Calculations with SevenNet-0 in SevenNet are used to find a suitable shear strain between [0001] and [1-100] for TiB2 (P6/mmm). The target is a mean nearest-neighbour distance of 1.9551 Å. The tolerance is 0.0010 Å. Runs are possible only at the following settings: 0, +1.12, +2.25 and +3.38 %.

The first run is at 0 %. It gives 1.9626 Å.

The first run used the setting at one end of the range, and its value is too high. Only settings on one side of it remain. The next run uses +1.12 %. It gives 1.9581 Å.

The last two results define a straight line. This line meets the target at about +1.9 %. The next run uses the nearest setting, +2.25 %, and gives 1.9533 Å.

For +1.12 % and +2.25 %, the two results lie on opposite sides of 1.9551 Å. These settings are neighbours, so no setting in between can be tried. Neither result is within the tolerance. The closer one is 1.9533 Å, from +2.25 %. Linear interpolation gives an estimate of about +1.8 %.